This search looked for the pressure that brought the density of HfTiVN3 (P3m1) to 8.98 g/cm³, with a tolerance of 0.03 g/cm³, using PET-MAD-S 1.6 in UPET 0.3.1. Calculations could be carried out only at 0, 4, 8 and 16 GPa.

At 0 GPa, the first run gave 8.84 g/cm³. At this point the result was too low. It is known that pressure raises the density. The search therefore moved to 8 GPa, which gave 9.12 g/cm³. From the last two runs, a linear estimate placed the target near 4.0 GPa. The nearest available setting, 4 GPa, gave 8.98 g/cm³. With the result within the tolerance around the target of 8.98 g/cm³, the search was complete after three runs.